## Finding the share of In replaced by Ga at which In2O3 (R-3c) reaches a target band gap

The task is to bring the band gap of In2O3 (R-3c) to 2.998 eV, within 0.080 eV, by changing the share of In replaced by Ga. Each run is an HSE06@PBE calculation in GPAW. Before these calculations, all structures had been relaxed with PBE. The choice is limited to 0, 25, 50, 75 and 100 %. A run at a setting in between is not possible.

At 0 %, the first run gives 2.396 eV.

The first setting lies at the end of the range. Its value is too low. So the search continues on the one side that is left, with 25 %. This gives 2.618 eV.

Fit a straight line to the last two points. It predicts the target at about 68 %. So we try 75 %, which gives 3.391 eV.

A linear estimate puts the target at about 50 %. We choose the nearest setting, 50 %. The run gives 2.966 eV.

The value matches 2.998 eV within the tolerance, and no further run is needed.

The runs are summed up in the table that follows. They appear in the order in which they were made.

| share replaced (%) | band gap (eV) |
|---|---|
| 0 | 2.396 |
| 25 | 2.618 |
| 75 | 3.391 |
| 50 | 2.966 |